We determine, through calculations with rev-vdW-DF2 in VASP, the biaxial strain in the (0001) plane at which the band gap of SiC (P-6m2) equals 1.29 eV within 0.03 eV. Runs were possible at 0, +1.2, +2.4 and +3.6 % and at no other settings, which limits the question to these points.

At 0 %, the initial run gives 1.60 eV. With the first run at a limit of the range and its value too high, the search could move in one direction only. It turned next to +2.4 %, and the result was 1.35 eV. The previous step moved toward the target without reaching it, so we continue to +3.6 %, which yields 1.22 eV. Although the results for the adjacent settings +2.4 % and +3.6 % enclose the target of 1.29 eV, both lie outside the tolerance, so the search found no suitable setting. The closest is +2.4 %, with 1.35 eV, and a straight-line estimate puts the crossing at about +3.0 %.